## Minimum direct gap of AlGaBN3 (P3m1) as a function of pressure

At which pressure does the minimum direct gap of AlGaBN3 (P3m1) come to 5.03 eV, within 0.01 eV? Runs with GLLB-SC in GPAW were made to find out. These calculations used structures relaxed previously with PBE. Runs were possible only at the following settings: 0, 1.5, 3 and 4.5 GPa.

A first run at 0 GPa gave 4.91 eV. With the first run already at the end of the available settings and its result too low, only one side was left to search. The run at 1.5 GPa followed and gave 4.97 eV.

From the last two runs, a linear estimate pointed to about 3.0 GPa. At 3 GPa, the nearest setting available, the result was 5.03 eV. That met the target of 5.03 eV within the tolerance, so the search stopped.